The search covers 12 crystals that contain nitrogen. The target is an effective hole mass of 1.45 mₑ with a tolerance of 0.05 mₑ, and each candidate is calculated singly with PBE in CP2K 2026.2. Before these calculations, all structures had been relaxed with r2SCAN. Earlier calculations give the minimum direct gap of each candidate. The values are listed below.

| candidate | structure | minimum direct gap (eV) |
|---|---|---|
| GaB2PN2 | P3m1 | 0.848 |
| LiTaN2 | R-3m | 2.049 |
| Y3Ga4N7 | C2/m | 1.765 |
| CaGe6N8 | Imm2 | 3.257 |
| RbTiCuN2 | P-4m2 | 1.208 |
| SrSi6N8 | Imm2 | 3.671 |
| Sc2InBN4 | P3m1 | 1.056 |
| ZnCd2WN4 | Pc | 1.621 |
| TaAgN2 | R-3m | 1.271 |
| YScBN3 | Pm | 1.010 |
| BaSi6N8 | Imm2 | 3.699 |
| Ba2SrSi6N2O12 | P3 | 5.017 |

For crystals that contain nitrogen, those with a larger minimum direct gap have mostly shown a larger effective hole mass in earlier results. The choice of the next candidate follows this pattern. For the first candidate, SrSi6N8, the effective hole mass is 1.53 mₑ. Since the result is too high, a candidate with a smaller minimum direct gap is chosen. LiTaN2 has a minimum direct gap of 2.049 eV and gives 0.39 mₑ. The target lies above this value. The next crystal should have a larger minimum direct gap, and CaGe6N8, at 3.257 eV, is chosen. Its result is 1.47 mₑ. This crystal meets the target of 1.45 mₑ within the tolerance. Three runs were needed in total.